Which of 11 films with (001) faces has an ionisation energy of 6.911 eV, within 0.100 eV? To answer this, candidates are calculated one after another using r2SCAN in VASP 6.6.1. The mean nearest-neighbour distance of each candidate is known from earlier calculations and is listed below.

| candidate | crystal structure | film | mean nearest-neighbour distance (Å) |
|---|---|---|---|
| InAlN2(001) | – | 8 Å, In at the surface | 2.0205 |
| MgC2(001) | I4/mmm | 16.9 Å | 1.5651 |
| Ag2Te(001) | P2_1/c | 15.2 Å | 2.8071 |
| LaAs(001) | rock salt | 12.4 Å | 3.0338 |
| AlN(001) | – | 8 Å, Al at the surface | 2.0058 |
| KNaTe(001) | Pnma | 13.9 Å | 3.1901 |
| PbF2(001) | Pnma | 3.8 Å | 2.2883 |
| SiGeO4(001) | P-42_1m | 11.2 Å | 1.7909 |
| SrS(001) | rock salt | 9.0 Å | 2.9936 |
| YAsO4(001) | I4_1/a | 8.4 Å | 1.8030 |
| BaTeO3(001) | P2_1/m | 13.5 Å | 2.0468 |

For films with (001) faces, previous results indicate that the ionisation energy is mostly lower where the mean nearest-neighbour distance is larger, and the search makes use of this.

Starting with Ag2Te(001) gives an ionisation energy of 4.349 eV. Since the result is below the target, AlN(001) is chosen next for its smaller mean nearest-neighbour distance of 2.0058 Å. Its result is 4.963 eV. The result lies below the target. The next choice, MgC2(001), has a smaller mean nearest-neighbour distance of 1.5651 Å and gives 6.981 eV. This crystal is therefore the one being looked for.